## Screening films that contain arsenic for a wanted ionisation energy

Which of 11 films that contain arsenic has an ionisation energy of 4.830 eV, within 0.030 eV? To answer this, candidates are calculated one after another with RPBE in VASP. All structures used here had first been relaxed with PBEsol. The band gap of each candidate is known from earlier calculations and is listed in the table below.

```
candidate         crystal structure    film  band gap (eV)
Al2AsP(11-20)                   R3m  15.8 Å          1.103
AlBSbAs(11-20)                  R3m   3.8 Å          1.287
AlAs(110)               zinc blende  14.1 Å          0.858
GaAs(110)               zinc blende  10.1 Å          0.806
Ga2SbAs(11-20)                  R3m   8.3 Å          0.825
Al5As2P3(100)                  Imm2   7.9 Å          1.349
Ga3Sb2As(100)                  Imm2   8.4 Å          0.786
InAs(110)               zinc blende   8.6 Å          0.943
ZnSiAs2(110)                  I-42d   7.9 Å          0.581
Al2InAsP2(11-20)               P3m1   8.0 Å          1.350
AlGaAsN(11-20)                 P3m1   7.1 Å          0.618
```

For films that contain arsenic, earlier results show that a larger band gap mostly goes with a higher ionisation energy, and the choice of candidates followed this trend.

1. The first calculation, for Ga2SbAs(11-20), gives 4.625 eV.
2. Because this is too low, we move to a larger band gap and calculate InAs(110), whose band gap is 0.943 eV. This gives 4.808 eV.

InAs(110) meets the target with 4.808 eV, after two runs.